The task: find one of 10 crystals with the bcc structure whose Drude plasma energy is 11.701 eV, within 0.300 eV. We calculate candidates one by one with PBEsol in the unnamed code. For each candidate, earlier calculations provide the Fermi velocity. We list these values below.

```
candidate  mean Fermi velocity (×10⁵ m/s)
Ca                                  3.023
Re                                  7.701
Sn                                 14.936
Rh                                  3.274
Hf                                  4.106
Ag                                 13.735
Y                                   2.732
V                                   4.102
Rb                                  7.289
Li                                  8.367
```

For crystals with the bcc structure, earlier results link the two properties: when the Fermi velocity is higher, the Drude plasma energy is mostly higher. We choose candidates with this in mind. First we calculate Y. We get 4.490 eV. This is too low. So we pick a crystal with a higher Fermi velocity: Ag, with 13.735 ×10⁵ m/s. It gives 9.264 eV. Below the target. Next comes Sn, with a higher Fermi velocity of 14.936 ×10⁵ m/s. It gives 11.642 eV. So this crystal is the one we want. The search ends.